Which of the crystals of space group P-6m2 that contain carbon has the wanted elastic constant C11

We look for a crystal among 11 crystals of space group P-6m2 that contain carbon with an elastic constant C11 of 299.1 GPa, to within 10.0 GPa. Each candidate is calculated separately, using PBEsol in the unnamed plane-wave code.

Earlier calculations give the mean nearest-neighbour distance of each candidate, listed in the table below.

```json
[
  {"candidate": "TaNbCN", "mean nearest-neighbour distance (Å)": 2.2143},
  {"candidate": "Nb2SiC", "mean nearest-neighbour distance (Å)": 2.3539},
  {"candidate": "Nb2MoCN2", "mean nearest-neighbour distance (Å)": 2.1850},
  {"candidate": "Ta2W3C5", "mean nearest-neighbour distance (Å)": 2.1964},
  {"candidate": "TiTa2CN2", "mean nearest-neighbour distance (Å)": 2.1909},
  {"candidate": "TiNbAlC", "mean nearest-neighbour distance (Å)": 2.3030},
  {"candidate": "Ti4InGeC2", "mean nearest-neighbour distance (Å)": 2.2915},
  {"candidate": "Nb2VCN2", "mean nearest-neighbour distance (Å)": 2.1502},
  {"candidate": "Mo2GeC", "mean nearest-neighbour distance (Å)": 2.2958},
  {"candidate": "ZrTaAlC", "mean nearest-neighbour distance (Å)": 2.3868},
  {"candidate": "Ti4InSnC2", "mean nearest-neighbour distance (Å)": 2.3256}
]
```

In earlier results for crystals of space group P-6m2 that contain carbon, the elastic constant C11 has mostly been lower where the mean nearest-neighbour distance is larger, so the mean nearest-neighbour distance serves as a guide for picking candidates.

The search begins with TaNbCN, whose elastic constant C11 is 575.3 GPa. Too high, so we choose a larger mean nearest-neighbour distance. The next candidate is Nb2SiC (2.3539 Å), which gives 283.7 GPa. From a straight line through the last two points, the target should lie near a mean nearest-neighbour distance of 2.3465 Å. Among the remaining candidates, Ti4InSnC2 (2.3256 Å) is closest, and it yields 295.6 GPa. That settles it after three runs: this crystal is the one we were looking for.